Here the number of layers is varied until the band gap of SnS2 (CdI2 type) lies within 0.01 eV of 1.73 eV. Every run uses r2SCAN+D3(BJ) and the program GPAW. It should be borne in mind that the atomic positions and cell shapes come from a prior relaxation with PBE+D3(BJ). Runs are available at 1, 2, 3 and 4 layers only, so the answer must be sought among these settings.

The first run, at 1 layer, gives 1.90 eV. The opening run, at an extreme setting, gave too high a value. That leaves settings on a single side. Next is 3 layers, with a result of 1.80 eV.

The last step went the right way but not far enough, so we go further, to 4 layers. This gives 1.73 eV. This meets the target of 1.73 eV within the tolerance, and the search ends after three runs.